Biaxial strain in the (001) plane required for a target minimum direct gap in Ti3SiO8 (P2/m)

This search determines the biaxial strain in the (001) plane that gives Ti3SiO8 (P2/m) a minimum direct gap of 1.505 eV within 0.010 eV. Each run is a PBEsol calculation in VASP. No runs can be made at settings other than -3.6, -2.4, -1.2 and 0 %.

A first run at -3.6 % yields 1.718 eV.

The first run used the setting at one end of the range. Its value was too high. Only settings on one side are left, so -1.2 % is next. It gives 1.511 eV. The value falls inside the tolerance, which ends the search.